We sought the pressure at which the density of GeSn2C (Pmn2_1) reaches 6.63 g/cm³, within 0.01 g/cm³, using LDA calculations in CP2K. Runs are available at 0, 1, 2 and 3 GPa and at no other settings.

Starting at 0 GPa, we obtain 6.55 g/cm³. The value obtained so far is too low. Since pressure raises the density, the next run was made at 1 GPa, which gives 6.63 g/cm³. This meets the target within the tolerance, and the search is therefore complete.